We look for a crystal with a band gap of 4.772 eV, allowing 0.100 eV, among 13 crystals that contain nitrogen. One candidate at a time is calculated with r2SCAN in the unnamed code. Before these calculations, the structures had been relaxed with another method, PBEsol.

Each candidate's mean atomic mass is known from the start and appears in the following table.

```
candidate,structure,mean atomic mass (u)
ZrTi5CrN7,I4mm,34.3
Si3N4,I-43d,20.0
ScAlN2,R-3m,25.0
ScGaN2,R-3m,35.7
Ga2In4Sb5N,P3m1,101.8
Al2GaInN4,I-4,36.8
YSc3Al2N6,C2/m,30.1
Sc3InN4,R-3m,38.2
WMo5N6,C2/m,62.3
HfWN2,P-6m2,97.6
Mn3BN3,P4/mmm,31.1
Cd2Co3Ni3N2,P-4m2,60.6
SiGe5N8,Pm,35.9
```

For crystals that contain nitrogen, previous results suggest a simple guide: where the mean atomic mass is higher, the band gap is mostly smaller. The candidates are picked with this in mind.

The first calculation, for WMo5N6, gives a band gap of 0.000 eV. Since the result lies below the target, we turn to a crystal with a lower mean atomic mass. This is Si3N4, at 20.0 u, and it gives 4.725 eV. This is close enough to 4.772 eV, so this crystal is the answer to the search.